Calculations with PBE, run in VASP 6.6.1, can tell us at which biaxial strain in the (001) plane the strain normal to the plane of ScAlO3 (Pnma) comes to -1.209 %, within a tolerance of 0.200 %. Only the following settings can be computed: -2.4, -1.2, +1.2 and +2.4 %.

The first run, at +1.2 %, gives -0.794 %.
The value so far is too high. Since a crystal that is stretched in a plane usually gets thinner across it, the next setting to try is +2.4 %, on the side this points to. It gives -1.561 %.
The target of -1.209 % lies between the results for +1.2 % and +2.4 %, two neighbouring settings, but neither of them comes within the tolerance. The closer of the two is +2.4 %, with -1.561 %. A straight line drawn between the two results would reach the target at about +1.8 %.